The question is at which strain along [010] under uniaxial stress the uniaxial stress of WMoO4 (Cmmm) reaches −9.56 GPa, within 0.90 GPa. I answered it with calculations using PBE in the unnamed plane-wave code. Runs were only possible at -1.5, -0.75, +0.75 and +1.5 %, so the answer is limited to those points.

The first run, at −0.75 %, gives −4.55 GPa.

Here the physics helps: more stretching needs more tensile stress. With the current value too high, the search moves to −1.5 %, giving −9.23 GPa.

Close enough: the result is within tolerance, and two runs were needed in total.